This section determines the shear strain between [110] and [001] that brings the mean nearest-neighbour distance of CsPbBr3 (cubic perovskite) to 3.1741 Å within 0.0008 Å. The calculations use PET-OMAD-S in UPET. We can run the calculation only at 0, +1.8, +3.6 and +5.4 %.

The search opens with a run at 0 %. It yields 3.1798 Å.

With the first run at the outermost setting and its value too high, all remaining settings lie on a single side. The calculation therefore continues with +1.8 %, which yields 3.1745 Å. With this value inside the tolerance, the search stops. It takes two runs in all.